We ask what biaxial strain in the (0001) plane brings the band gap of ZnGeN2 (R-3m) to 0.790 eV, allowing a deviation of 0.010 eV. The answer is sought through calculations with PBEsol+D3 in GPAW. The calculations, however, can be carried out only at the settings -3.6, -2.4, -1.2 and 0 %, and the answer must therefore be sought among these values.

Starting at −3.6 %, one obtains 1.067 eV. The search began at an end of the available settings, where the result proved too high. With every remaining option on the opposite side, the natural next step was −1.2 %, and it produced 0.918 eV. A straight line through the last two runs reaches the target at about +0.9 %. The nearest available setting is 0 %, which gives 0.796 eV. This meets the target 0.790 eV within the tolerance, which concludes the search after three runs.